For Li5HfP3 (C2/c), the biaxial strain in the (001) plane was varied to bring the volume per atom to 17.39 Å³, within 0.03 Å³. Each run was a PBE calculation in GPAW 26.7.0. Runs were possible only at the settings -2.4, -1.6, -0.8 and 0 %, so the calculations were limited to these values.

The first setting tried was -2.4 %, and the result was 17.20 Å³. At this point the value was too low. From physics, stretching a crystal usually gives it more volume. Following this, -0.8 % was run next and gave 17.60 Å³.

A straight line through the last two runs reached the target at about -1.64 %. The nearest available setting was -1.6 %, which gave 17.40 Å³. The result was within the tolerance, and the search ended here after three runs.